The task is to find the strain along [110] under uniaxial stress at which TiAl3 (I4/mmm) has a mean nearest-neighbour distance of 2.690 Å, within 0.004 Å. The calculations are carried out with r2SCAN in VASP. Calculations can only be run at the following settings: -2.4, -1.6, -0.8 and 0 %.

Starting at 0 %, we obtain 2.703 Å.

Our value is too high. It is known that stretching a crystal usually moves its atoms apart, so the search continues with −0.8 %. This gives 2.682 Å. Although 2.690 Å falls between the results for −0.8 % and 0 %, neither is close enough, and there is no setting between them to try. We therefore report −0.8 %, at 2.682 Å, as the closest. Interpolating linearly between the two suggests the target would be reached at about −0.50 %.